At which pressure does the density of ZrTiO4 (R-3m) reach 5.636 g/cm³, within 0.020 g/cm³? We answer this with a series of r2SCAN calculations in VASP. Because the runs could be performed only at 0, 5, 10 and 20 GPa, the search for the wanted value is restricted to these settings.

At 10 GPa, the initial run gives 5.747 g/cm³. The value so far was too high. Because pressure raises the density, the next run used 0 GPa, which gave 5.544 g/cm³. A linear estimate from the last two runs points to about 4.5 GPa, so we run at 5 GPa, the closest available setting, and obtain 5.649 g/cm³. The result falls within the tolerance, which ends the search after three runs.